Matching a required band gap among crystals that contain nitrogen

Task: find which of 16 crystals that contain nitrogen has a band gap of 1.728 eV, within 0.100 eV. Band gap is calculated one candidate at a time with rev-vdW-DF2 in VASP. All structures had been relaxed with PBE before these calculations. The candidates, with their known mean atomic mass:

```
candidate,mean atomic mass (u)
Ti2N (R-3m),37
YScAlN3 (Imm2),34
ZnSiN2 (Pna2_1),30
Y2Sc3InN6 (Cm),43
Ge2SnN4 (R3m),46
Al5GaN6 (Cm),24
Al3B3PN5 (P3m1),18
Si2GeN4 (Pm),26
NbN (NiAs type),53
TaMoN2 (R-3m),76
Ge3N4 (P6_3/m),39
HfN (rock salt),96
Hf4Al2CN (P-3m1),99
Ca2N (R-3m),31
SiGe5N8 (F-43m),36
RuMoN2 (R-3m),56
```

In earlier results for crystals that contain nitrogen, the mean atomic mass and the band gap mostly move in opposite directions. A candidate with a higher mean atomic mass is therefore expected to have a smaller band gap.

1. Candidate one, Si2GeN4, yields 3.492 eV.
2. To bring the value down, NbN (mean atomic mass 53 u, so higher) is tried: 0.000 eV.
3. The last two results, joined by a straight line, point to a mean atomic mass of about 40 u. Next is Ge3N4 (39 u): 1.735 eV.

With this result inside the tolerance, this crystal is the answer. The search ends.